For Si (P6_3/mmc), which strain along [11-20] under uniaxial stress brings the band gap to 0.485 eV, within 0.020 eV? We calculate it with rSCAN, using GPAW 26.7.0. The available runs are at 0, +0.8, +1.6 and +2.4 % only.

Run one, at 0 %: 0.612 eV. The first run used an end of the available range and gave a value above the target. Only settings on one side remain, so +0.8 % is run next. It gives 0.486 eV. That is inside the tolerance. No further runs are needed.